## Target band gap among crystals that contain selenium

PBE+D3(BJ) calculations in VASP, one candidate at a time, seek a band gap of 1.22 eV (within 0.07 eV) among 13 crystals that contain selenium. The crystal structures were relaxed beforehand with r2SCAN.

The table gives the mean atomic mass, already known, for every candidate.

```
candidate          mean atomic mass (u)
ZnHgSe2 (P3m1)                    106.0
Cd3TeSe2 (P6_3mc)                 103.8
KGaSe2 (I-42d)                     66.7
K5NaSe3 (P-62m)                    50.6
MgZnSe2 (P3m1)                     61.9
Ba4Se3S5 (P1)                      78.9
Rb5NaSe3 (P-62m)                   76.4
Be4Se3S5 (P1)                      36.1
HgCdSe2 (P4/mmm)                  117.7
In2Se3 (R-3c)                      93.3
HgCdSe2 (R3m)                     117.7
Ge4Se7S (C2)                       72.9
Sr2SeS (P4/mmm)                    71.6
```

Among crystals that contain selenium, those with a higher mean atomic mass have mostly had a smaller band gap in earlier results, and the choice of candidates follows this.

Starting with In2Se3 gives 0.00 eV. Too low, hence a lower mean atomic mass. K5NaSe3, at 50.6 u, gives 1.19 eV. This crystal meets the target 1.22 eV within the tolerance and ends the search after two runs.